### On the choice of biaxial strain in the (100) plane that gives TiGa3 (I4/mmm) a desired Fermi velocity

Calculations with LDA in FLEUR are used to determine the biaxial strain in the (100) plane at which TiGa3 (I4/mmm) attains a Fermi velocity of 5.619 ×10⁵ m/s, to within 0.009 ×10⁵ m/s. All structures had first been relaxed with PBEsol, and the present calculations were carried out on these relaxed structures. It should be kept in mind that the available settings are restricted to -0.8, 0, +0.8 and +1.6 %, and no calculation can be performed between or beyond them.

We begin at 0 %, where the calculation gives 5.492 ×10⁵ m/s.
This is too low, and since a single run does not show which way to go, a second run is made at -0.8 %. It gives 5.429 ×10⁵ m/s.
On a linear estimate based on the last two runs the target lies at roughly +1.61 %. Of the settings available, +1.6 % comes closest, and there the result is 5.616 ×10⁵ m/s.
That is close enough to 5.619 ×10⁵ m/s, so no further run is needed.